# Screening crystals that contain oxygen for a specified Debye temperature

Which of 10 crystals that contain oxygen has a Debye temperature of 493.6 K, within 10.0 K? To find out, the Debye temperature was calculated for one candidate after another with PBEsol in VASP. For each of the candidates, the volume per atom is known from previous calculations. These values are given below.

| candidate | volume per atom (Å³) |
|---|---|
| MgCu3O4 (Pm-3m) | 9.149 |
| BaSrHf2O6 (P4/mmm) | 14.037 |
| RbSrCO3F (P-6m2) | 16.437 |
| GeO2 (Pa-3) | 8.720 |
| YBiO3 (P3m1) | 14.290 |
| YNbO4 (C2/c) | 12.069 |
| MoO3 (P4/nmm) | 14.000 |
| SrWO3 (cubic perovskite) | 12.542 |
| ScAsO4 (I4_1/amd) | 11.605 |
| MgTaVO6 (Amm2) | 15.652 |

In earlier results for crystals that contain oxygen, the volume per atom and the Debye temperature mostly move in opposite directions, with a larger volume per atom going with a lower Debye temperature, and this guided the choice. The calculation for MgCu3O4, the first candidate, gives 509.3 K. The value is above the target, so the next candidate has a larger volume per atom. This is ScAsO4 (11.605 Å³), which gives 595.1 K. Contrary to the rule of thumb, ScAsO4 is further from the target, so other factors besides the volume per atom must play a part. The search continues. Since the result is too high, I moved to BaSrHf2O6, whose volume per atom is larger at 14.037 Å³, and this gives 498.3 K. Since this is within the tolerance, the search ended here with the crystal that was being looked for, having needed three runs.